**Looking for the right volume per atom among crystals of three elements**

Among 14 crystals of three elements, the aim is one with a volume per atom of 39.30 Å³, give or take 0.50 Å³. The volume per atom is calculated with PBEsol+D3(BJ) in the unnamed plane-wave code for one candidate after another.

Known values of mean atomic mass for all candidates are collected below.

| candidate | structure | mean atomic mass (u) |
|---|---|---|
| BaTiO3 | P1 | 47 |
| BaZrO3 | cubic perovskite | 55 |
| LuIO | P4/nmm | 106 |
| KTaO3 | cubic perovskite | 54 |
| NaHF2 | R-3m | 15 |
| Ga4SeS3 | P3m1 | 57 |
| CsPbBr3 | cubic perovskite | 116 |
| CePd2P2 | I4/mmm | 83 |
| Ti2HC | R-3m | 27 |
| GeCN2 | R-3m | 28 |
| BaTiO3 | R3m | 47 |
| MgZn2O3 | P-3m1 | 34 |
| CaTiO3 | Pnma | 27 |
| KMgF3 | cubic perovskite | 24 |

Guided by earlier results for crystals of three elements, the search relies on the finding that those with a higher mean atomic mass mostly show a larger volume per atom.

The search starts with Ti2HC, which gives 9.36 Å³. Since the value is below the target, LuIO follows, its mean atomic mass of 106 u being higher. It returns 20.91 Å³. Below the target, then. Next in line is CsPbBr3, chosen for its higher mean atomic mass of 116 u, and it gives 39.13 Å³. That matches the target of 39.30 Å³, so this crystal is the one sought.